Runs with PBE in GPAW 26.7.0 determine at which strain along [001] under uniaxial stress the mean nearest-neighbour distance of TaAl3 (I4/mmm) comes to 2.735 Å, within 0.001 Å. The settings open to calculation are -2, -1, 0, +1 and +2 %, and no others.

The first run, at 0 %, gives 2.730 Å.

This is too low, and one run does not show which way to go. A second run at -1 % gives 2.735 Å. The result is within the tolerance, and the search stops.